Tuning the minimum direct gap of HfS2 (CdI2 type) through the strain along [1-100] under uniaxial stress

The question for HfS2 (CdI2 type) is this: at which strain along [1-100] under uniaxial stress does its minimum direct gap come to 2.87 eV, within 0.01 eV? Calculations with DSH in VASP will tell us. The starting point for these calculations was a set of structures already relaxed with r2SCAN+D3(BJ). We should keep in mind that runs are possible only at 0, +1, +2 and +3 %.

We begin at +2 %, where the calculation yields 2.77 eV. Since the result is too low and one point does not reveal the direction, we try +1 % next and obtain 2.85 eV. Since the last step helped but did not reach the target, we go further, to 0 %, where the calculation gives 2.87 eV. Since this is within the tolerance of the target, the search ends at this point.